**GaIn4As5 (Cm): control of the mean nearest-neighbour distance by variation of the share of In replaced by Al**

For GaIn4As5 (Cm), the share of In replaced by Al is sought at which a mean nearest-neighbour distance of 2.5100 Å is obtained, with a tolerance of 0.0100 Å. All runs were carried out with PET-OMAD-S+D3(BJ) in UPET. The set of settings for which runs are possible is limited to 0, 37.5, 62.5, 75 and 100 %.

The first calculation, at 62.5 %, gives 2.4539 Å.

The result falls short of the target. The direction of change cannot be inferred from one run alone, so a second run is made at 37.5 %. It gives 2.4815 Å.

A linear estimate from the last two runs places the target at about 12 %. The calculation is therefore performed at 0 %, the closest available setting, and yields 2.5537 Å.

No setting was found within the tolerance. The target, 2.5100 Å, falls between the values for the neighbouring settings 0 % and 37.5 %, of which 37.5 % comes closest with 2.4815 Å. A straight line between them gives the target at approximately 23 %.

A complete list of the runs, arranged in the sequence in which they were carried out, is given in the table below.

```
share replaced (%),mean nearest-neighbour distance (Å)
62.5,2.4539
37.5,2.4815
0,2.5537
```